The question here is at which biaxial strain in the (001) plane the mean nearest-neighbour distance of ZrTiSn2S8 (C2/m) reaches 2.478 Å, within 0.001 Å. I answered it with r2SCAN calculations in VASP. Keep in mind that we can run it at -3.6, -2.4, -1.2 and 0 %, and at no other setting.

I started at 0 %, which gave 2.500 Å. Up to now the value is too high. It is known that stretching a crystal usually moves its atoms apart. Following that, the search moves on to −1.2 %, where the result is 2.493 Å.

The linear estimate from the two latest runs is about −3.8 %. At −3.6 %, the nearest setting available, the result was 2.478 Å. This result is close enough to 2.478 Å, so no further runs are needed. The search took three runs in total.